Finding the biaxial strain in the (0001) plane that gives LiSbTe2 (R-3m) a target minimum direct gap

For LiSbTe2 (R-3m) we ask which biaxial strain in the (0001) plane gives a minimum direct gap of 1.08 eV within 0.01 eV. The answer comes from a series of LAK calculations carried out in VASP. The structures used here had already been relaxed with another method, PBE. The available settings are -3, -2, -1 and 0 %, and no others can be used for a run.

Our first calculation is at 0 %. It gives 1.02 eV. With the first run at one end of the range giving too low a value, the search can only continue toward the other end. The next step is −1 %, which yields 1.08 eV. That is within the tolerance, and the search ends here.